At what pressure does the lattice parameter a of ScGe2SbTe5 (P3m1) reach 4.02 Å, within 0.01 Å? Calculations with LDA in CP2K are used to answer this. The available runs are limited to the settings 0, 2, 4 and 6 GPa.

At 0 GPa, the starting point, the result is 4.15 Å. The search has so far produced a value that is too high. Because pressure usually shortens the lattice parameters, it proceeds to 4 GPa, where the result is 4.06 Å.

A straight line through the last two runs reaches the target at about 5.8 GPa. The nearest available setting, 6 GPa, gives 4.02 Å. That result lies within the tolerance, and the search is complete.